The share of Pd replaced by Pt at which La2Al3Ga3Pd4 (P6/mmm) reaches the wanted volume per atom

You wanted to know what share of Pd replaced by Pt brings the volume per atom of La2Al3Ga3Pd4 (P6/mmm) to 18.053 Å³, give or take 0.006 Å³. I ran PBEsol calculations in VASP to find out. The set-up only allows runs at 0, 25, 50, 75 and 100 %, so I can't check any intermediate values.

The first run, at 100 %, gave 18.163 Å³. The first run used a setting at one end of the range, and its result was too high. That leaves only the settings on one side, so I tried 50 % next, which gave 18.096 Å³. A straight line through the last two runs reaches the target at about 18 %. The nearest available setting is 25 %, which gave 18.078 Å³. The change was in the right direction, only too small. The next run, further on at 0 %, gave 18.052 Å³. That falls within the tolerance, so no further runs were needed.